### Finding the biaxial strain in the (0001) plane that gives Mg2ZnO3 (P3m1) a chosen effective hole mass

The question is at which biaxial strain in the (0001) plane the effective hole mass of Mg2ZnO3 (P3m1) reaches 1.008 mₑ, within 0.002 mₑ. Calculations with LDA in VASP are used to answer it. Calculations are available only at -1.6, -0.8, 0, +0.8 and +1.6 %.

At 0 %, the first calculation gives 1.013 mₑ.

The value so far exceeds the target. To find the direction, a second run is made at +1.6 %, which gives 1.086 mₑ.

Since the last step went the wrong way, -0.8 % is tried instead. It gives 1.008 mₑ.

This result is within the tolerance. No further run is needed.

The table below lists all runs described above. They appear in the order in which they were made.

```
strain (%)  hole mass (mₑ)
0                    1.013
1.6                  1.086
-0.8                 1.008
```